The aim is to find the biaxial strain in the (001) plane that brings the volume per atom of LaSe (rock salt) to 27.362 Å³ within 0.050 Å³, using PBEsol calculations performed in VASP. The available runs are restricted to the settings 0, +0.5, +1 and +1.5 %.

The first run, at 0 %, gives 27.248 Å³.

As the current value is too low and stretching a crystal usually gives it more volume, the search moves to +0.5 %. The result there is 27.493 Å³.

No setting meets the tolerance. The target of 27.362 Å³ lies between the results for the neighbouring settings 0 % and +0.5 %, but neither is close enough. The nearer of the two is 0 %, with 27.248 Å³. Linear interpolation between the two results reaches the target at about +0.23 %.